Picking a crystal by its band gap from crystals that contain tin

Our task is to find, among 11 crystals that contain tin, a crystal whose band gap is 1.418 eV, within 0.200 eV. We use PBE0 in VASP and calculate one candidate after another. Keep in mind that the structures were first relaxed with PBE, and only then were the values calculated with another method. The mean atomic mass is already known for every candidate. Here it is:

<table>
<tr><th>candidate</th><th>structure</th><th>mean atomic mass (u)</th></tr>
<tr><td>ZrHfTiNi3Sn3</td><td>Cm</td><td>94.4</td></tr>
<tr><td>Cs4Sn3PbI12</td><td>Pm</td><td>130.9</td></tr>
<tr><td>Rb2SnCl6</td><td>P4/mnc</td><td>55.8</td></tr>
<tr><td>Ba2TiSnO6</td><td>Fm-3m</td><td>53.7</td></tr>
<tr><td>SiGe4SnN8</td><td>Pm</td><td>39.2</td></tr>
<tr><td>Li2SnPb</td><td>Heusler</td><td>84.9</td></tr>
<tr><td>Ba2ZrSnO6</td><td>Fm-3m</td><td>58.1</td></tr>
<tr><td>Zr2NiPdSn2</td><td>P-4m2</td><td>97.5</td></tr>
<tr><td>Cs2CdSnI6</td><td>P4/m</td><td>125.8</td></tr>
<tr><td>Si3SnO8</td><td>P-4</td><td>27.6</td></tr>
<tr><td>Si6GeSn</td><td>R3m</td><td>45.0</td></tr>
</table>

To choose well, we use what earlier results show for crystals that contain tin, namely that a higher mean atomic mass mostly comes with a smaller band gap.

1. The first candidate is SiGe4SnN8, which gives 3.869 eV.
2. The value is above the target. We move to a higher mean atomic mass and pick ZrHfTiNi3Sn3, with 94.4 u, which gives 1.259 eV.

This is the one we were after, with the target of 1.418 eV met, and the search ends after two runs.